Using PBEsol in the unnamed plane-wave code, we go through 10 crystals with the fluorite structure one by one, looking for an electronic permittivity of 2.36 within 0.10. For each candidate, the minimum direct gap from earlier calculations is as follows.

| candidate | minimum direct gap (eV) |
|---|---|
| MgF2 | 6.9 |
| SrH2 | 2.6 |
| SrCl2 | 5.3 |
| ZrO2 | 3.8 |
| CeO2 | 2.1 |
| CdF2 | 3.4 |
| HfO2 | 3.7 |
| SrF2 | 7.0 |
| CaF2 | 7.5 |
| ThO2 | 4.5 |

Past results for crystals with the fluorite structure point the way: a larger minimum direct gap has mostly come with a lower electronic permittivity, and the choice follows from that.

The search begins with CdF2. Its electronic permittivity is 2.91. The result is too high, so the next minimum direct gap should be larger. ZrO2 has 3.8 eV. It gives 5.85. This time the rule of thumb did not hold: ZrO2 took us further from the target. So the minimum direct gap is not all that matters here. The search goes on. Being too high, this points towards a larger minimum direct gap. The candidate SrF2, with a minimum direct gap of 7.0 eV, gives 2.29. So this is the one, and no further candidates need checking.